Screening crystals of space group P-6m2 for a target maximum zone-centre phonon frequency without LO shift

Using PBEsol in VASP, candidates from 15 crystals of space group P-6m2 are calculated one after another to find a maximum zone-centre phonon frequency without LO shift of 360.5 cm⁻¹, within 20.0 cm⁻¹.

Listed below is the bulk modulus of every candidate, as obtained in earlier calculations.

\begin{tabular}{lr}
\hline
candidate & bulk modulus (GPa) \\
\hline
CsZnP & 39 \\
CdAgHCO3 & 82 \\
KSr2AsCl2 & 27 \\
CsZnSb & 27 \\
Ti2BrN & 147 \\
YNbSN2 & 161 \\
AlGaIn2Se6 & 65 \\
Sc2AlGaO6 & 201 \\
TiNbC2 & 231 \\
Nb2VCN2 & 318 \\
LaLuO3 & 110 \\
Zr2HfNbN4 & 286 \\
Zr2TaNbN4 & 304 \\
MgTiIn2N4 & 152 \\
TaW2C3 & 377 \\
\hline
\end{tabular}

Guiding the choice is a trend seen in earlier results for crystals of space group P-6m2, where a higher bulk modulus mostly goes with a higher maximum zone-centre phonon frequency without LO shift.

First in line is Sc2AlGaO6, whose maximum zone-centre phonon frequency without LO shift is 742.4 cm⁻¹.

The value lies above the target, so the search turns to a lower bulk modulus and takes CdAgHCO3, at 82 GPa. This gives 1717.4 cm⁻¹.

Against the rule of thumb, CdAgHCO3 takes the result further from the target. The bulk modulus alone does not decide, and the search goes on. With the result too high, KSr2AsCl2 is chosen for its lower bulk modulus of 27 GPa. It yields 196.7 cm⁻¹.

With the result too low, AlGaIn2Se6 is chosen for its higher bulk modulus of 65 GPa. It yields 352.5 cm⁻¹.

This crystal is the one the search was looking for, found after four runs.